At which biaxial strain in the (100) plane does the density of Zn2CdO3 (Imm2) come to 6.206 g/cm³, within 0.006 g/cm³? The question is addressed by calculations with PET-OMAD-S, carried out in UPET. Runs can be carried out at -0.75, 0, +0.75 and +1.5 %, and at no other settings.

The search begins at 0 %, where the result is 6.167 g/cm³. As the result is too low and stretching a crystal usually lowers its density, the search moves to −0.75 %. That run gives 6.206 g/cm³. With this value inside the tolerance, no further runs are needed.